We determine the biaxial strain in the (0001) plane at which the minimum direct gap of WTeS (R3m) reaches 1.415 eV within 0.006 eV, using PBEsol calculations in Quantum ESPRESSO 7.5. All structures had previously been relaxed at the PBE+D3(BJ) level. Within this study, simulations are restricted to -0.5, 0, +0.5 and +1 %.

A first calculation at 0 % returns 1.383 eV.

This is too low, and one run does not indicate the direction, so a second run at +0.5 % follows. It gives 1.412 eV. Agreement with the target of 1.415 eV is within the tolerance, which concludes the search after two runs.